At what biaxial strain in the (0001) plane does the Fermi velocity of Ni2TeS (R3m) reach 5.509 ×10⁵ m/s, within 0.030 ×10⁵ m/s? We answer this with PBE+D3(BJ) calculations in GPAW. Calculations can only be run at the following settings: -3.6, -2.4, -1.2 and 0 %.

The run at 0 % comes out at 5.108 ×10⁵ m/s.

The opening run used the end setting and fell short. Only one side of the range is left to try, so the next run uses -2.4 %, giving 5.488 ×10⁵ m/s. This is close enough to 5.509 ×10⁵ m/s, and the search ends after two runs.